Screening crystals of three elements for a target mean nearest-neighbour distance

The question here is which of 15 crystals of three elements has a mean nearest-neighbour distance of 2.594 Å, within 0.050 Å. The mean nearest-neighbour distance is calculated one candidate at a time with PBE in GPAW 26.7.0.

To guide the choice, the table below gives the known mean atomic mass of every candidate.

| candidate | mean atomic mass (u) |
|---|---|
| ZnIn2Ag (Heusler) | 100.72 |
| TaSi5C6 (P3m1) | 32.79 |
| Sc3NbN4 (Pm-3m) | 35.48 |
| LiMg2Au (Heusler) | 63.13 |
| SiC3O8 (P3m1) | 16.01 |
| Sc2AgAu (Heusler) | 98.69 |
| BaAuBi (P6_3/mmc) | 181.09 |
| NaBiSe2 (Fd-3m) | 97.48 |
| Ti6GaSb (P-6m2) | 59.84 |
| KBaI3 (P4/mbm) | 111.43 |
| Al2CoCu (P4/mmm) | 44.11 |
| LiSiGe (R3m) | 35.88 |
| MgHfO3 (R-3) | 50.16 |
| Na3IO (Pm-3m) | 42.37 |
| AuSbTe2 (R3m) | 143.48 |

The choice of candidates is guided by earlier results for crystals of three elements, in which a higher mean atomic mass mostly came with a larger mean nearest-neighbour distance.

Starting with TaSi5C6, we obtain a mean nearest-neighbour distance of 1.920 Å.

The result lies below the target. We therefore move to a higher mean atomic mass and calculate NaBiSe2 (97.48 u), which yields 2.998 Å.

Following a straight line through the last two results, the target should lie near a mean atomic mass of 73.24 u. The closest remaining candidate, LiMg2Au at 63.13 u, gives 2.851 Å.

The result lies above the target. We therefore move to a lower mean atomic mass and calculate Na3IO (42.37 u), which yields 2.565 Å.

The search is complete after four runs, with this crystal as the result.